The task is to find the shear strain between [010] and [001] at which the band gap of BaSrZr2O6 (Amm2) reaches 3.228 eV, within 0.002 eV. Calculations with PBEsol in VASP answer it. Only 0, +1.5, +3 and +4.5 % can be used. Other settings are not available for runs.

At 0 %, the first calculation gives 3.221 eV.

The first run used the setting at one end of the range. Its value was too low. Only settings on one side remain. The next run uses +1.5 %. It gives 3.233 eV. The target, 3.228 eV, sits between two neighbouring settings. These are 0 % and +1.5 %. Each result is outside the tolerance. +1.5 % gives the nearer value, 3.233 eV. Interpolating between them gives roughly +0.9 %.